To find where the effective hole mass of BaCl2 (fluorite) equals 0.96 mₑ within 0.01 mₑ, we vary the pressure and calculate each setting with LDA in ABINIT. We compute this quantity only at 0, 2, 4 and 6 GPa.

The search begins at 0 GPa, which yields 1.06 mₑ. The search starts at one end of the range, where the value turns out too high. The remaining settings all lie on one side, and the run with 2 GPa returns 1.00 mₑ. Drawing a straight line through the two latest results places the target at about 3.3 GPa. At the nearest setting, 4 GPa, we find 0.96 mₑ. This result lies within the tolerance, and the search ends.